Which of these 8 films that contain silicon has a net spin moment per atom of 0.95 μB, to within 0.03 μB? To find out, we calculate the net spin moment per atom for one candidate at a time, using PBEsol in SIESTA 5.4.2.

Before we begin, it helps to look at the density of states near the Fermi level of each candidate. The values come from earlier calculations and are shown below.

| candidate | crystal structure | film | DOS within 0.2 eV of the Fermi level (states/eV per atom) |
|---|---|---|---|
| VSi2(0001) | – | 8 Å, V at the surface | 0.7 |
| Mn2NiSi(100) | I-4m2 | 5.4 Å | 1.0 |
| LaMnSi(100) | P4/nmm | 4.0 Å | 0.7 |
| Fe2Si(11-20) | P-3m1 | 7.8 Å | 0.9 |
| Co2Si(001) | Pnma | 3.5 Å | 1.1 |
| CrRu2Si(110) | Heusler | 8.3 Å | 0.9 |
| FePdSi4(11-20) | R-3m | 3.8 Å | 0.5 |
| YMnSi(100) | P4/nmm | 9.7 Å | 0.8 |

Earlier calculations on films that contain silicon show a trend that guides our choice: crystals of this kind with a higher density of states near the Fermi level mostly have a larger net spin moment per atom. We start with YMnSi(100), whose net spin moment per atom comes out as 0.65 μB. Since the value is too low, a crystal with a higher density of states near the Fermi level is chosen next. This is Fe2Si(11-20), with 0.9 states/eV per atom, and it gives 0.97 μB. This falls within the tolerance, so the search is complete after two runs, and this crystal is our answer.